## Target density in crystals of two elements

Target: a density of 7.739 g/cm³, within 0.200 g/cm³. Candidates: 13 crystals of two elements. Method: rev-vdW-DF2 in VASP, one candidate at a time.

The mean atomic mass is already known for each candidate:

| candidate | mean atomic mass (u) |
|---|---|
| Hf2N (P-6m2) | 123.66 |
| InSe (R3m) | 96.90 |
| PbTe (rock salt) | 167.40 |
| InSe (P-6m2) | 96.90 |
| GaN (wurtzite) | 41.87 |
| TiO (WC type) | 31.93 |
| SiO2 (P6_422) | 20.03 |
| MoTe2 (P2_1/m) | 117.05 |
| SnO (P4/nmm) | 67.35 |
| Al2O3 (R-3c) | 20.39 |
| GdS (rock salt) | 94.66 |
| EuS (zinc blende) | 92.01 |
| CdS (wurtzite) | 72.23 |

The choice follows a trend seen in earlier results for crystals of two elements. When the mean atomic mass is higher, the density is mostly higher too.

1. First candidate: SiO2. Result: 2.398 g/cm³.
2. Too low. We pick a candidate with a higher mean atomic mass, MoTe2 (117.05 u). The result is 7.619 g/cm³.

This is the crystal the search looked for.